## Selecting from films with (110) faces by minimum direct gap

Among 9 films with (110) faces, which has a minimum direct gap of 0.9 eV, within 0.1 eV? We calculate the minimum direct gap for one candidate after another with PBEsol+D3(BJ) in SIESTA 5.4.2. From earlier calculations, the candidates have the following mean nearest-neighbour distance:

| candidate | crystal structure | film | mean nearest-neighbour distance (Å) |
|---|---|---|---|
| HgS(110) | zinc blende | 8.3 Å | 2.488 |
| In2SbAs(110) | – | 9 Å, As at the surface | 2.708 |
| MgZnO2(110) | P4/mmm | 8.5 Å | 2.102 |
| ZnO(110) | rock salt | 12.1 Å | 2.069 |
| InSb(110) | – | 9 Å, Sb at the surface | 2.817 |
| CaSO4(110) | F-43m | 6.0 Å | 1.620 |
| ZnSe(110) | zinc blende | 8.0 Å | 2.418 |
| MgO(110) | rock salt | 10.5 Å | 2.055 |
| In2SbP(110) | – | 9 Å, P at the surface | 2.644 |

For films with (110) faces, earlier results indicate that the minimum direct gap is mostly smaller where the mean nearest-neighbour distance is larger. The choice of candidates follows this trend. A first calculation, for CaSO4(110), yields a minimum direct gap of 5.4 eV. The result exceeds the target. We therefore choose In2SbAs(110), whose mean nearest-neighbour distance is larger (2.708 Å), and obtain 0.7 eV. Drawing a straight line through the last two points gives a target mean nearest-neighbour distance of about 2.662 Å. The candidate closest to this is In2SbP(110), with 2.644 Å. It yields 0.6 eV. In2SbP(110) does not follow the expected trend, and its result lies further from the target. Factors other than the mean nearest-neighbour distance play a part. We continue. To bring the value up toward the target, we try a smaller mean nearest-neighbour distance. HgS(110), at 2.488 Å, gives 1.0 eV. This is the required crystal. The search took four runs.